### Target Debye temperature: a search across crystals of space group P4/nmm

I looked for a crystal among 10 crystals of space group P4/nmm with a Debye temperature of 715.6 K, within 8.0 K, calculating the Debye temperature for one candidate at a time with PET-MAD-S 1.6+D3(BJ) in UPET.

Earlier calculations provide the volume per atom for each candidate, as listed in the following table.

```
candidate  volume per atom (Å³)
NaAgSe                   22.794
BaLiTeF                  24.220
ZrSiSe                   18.352
HfSiSe                   18.008
YScN2                    12.968
BaZnAsF                  21.068
BaZnSbF                  23.587
KNaSe                    30.439
BaZnPF                   19.942
NaLiSe                   21.011
```

For crystals of space group P4/nmm, earlier calculations show that the Debye temperature mostly falls as the volume per atom rises: a larger volume per atom usually comes with a lower Debye temperature. This guided my choice. Starting with ZrSiSe, I obtain 414.6 K. The value is below the target. Moving to a smaller volume per atom, I calculated YScN2, whose volume per atom is 12.968 Å³, and found 720.5 K. That is within the tolerance of the target, and I stopped the search at this crystal.